We searched for the biaxial strain in the (0001) plane that brought the band gap of Ga8As7P (P3m1) to 0.624 eV, to within 0.002 eV, using PBEsol calculations in the unnamed plane-wave code. Only a fixed set of settings was available for the simulations: -2.4, -1.6, -0.8 and 0 %.

Starting at -1.6 %, the calculation returned 0.619 eV. Since the result fell short and a single run said nothing about the direction, -2.4 % was tried next. It gave 0.625 eV.

This matched 0.624 eV closely enough, and the search was complete. The runs, interpolated, placed exactly 0.624 eV near -2.267 %.